# Finding a crystal with a wanted minimum direct gap among crystals of space group P2_1/c

In this example, the question is which of 9 crystals of space group P2_1/c has a minimum direct gap of 3.0 eV, within 0.1 eV. We calculate the minimum direct gap for one candidate at a time, using vdW-DF3-opt2 in Quantum ESPRESSO 7.5. From earlier calculations we already know the volume per atom of each candidate. The table lists them.

```json
[
  {"candidate": "C5F4", "volume per atom (Å³)": 11.84},
  {"candidate": "C5Br4", "volume per atom (Å³)": 20.80},
  {"candidate": "HfSe2", "volume per atom (Å³)": 22.79},
  {"candidate": "H4C5", "volume per atom (Å³)": 9.07},
  {"candidate": "HgH6C2", "volume per atom (Å³)": 10.71},
  {"candidate": "MgH6C2", "volume per atom (Å³)": 8.40},
  {"candidate": "C5Cl4", "volume per atom (Å³)": 17.48},
  {"candidate": "HfO2", "volume per atom (Å³)": 11.52},
  {"candidate": "CdH6C2", "volume per atom (Å³)": 10.32}
]
```

Among crystals of space group P2_1/c, those with a larger volume per atom have mostly shown a smaller minimum direct gap in earlier results. That rule guides the choice here.

First on the list is HfSe2, which gives a minimum direct gap of 0.9 eV. Because the result is too low, we choose C5F4, whose volume per atom of 11.84 Å³ is smaller. Its result is 2.9 eV. This is the crystal we were looking for, so the search is finished.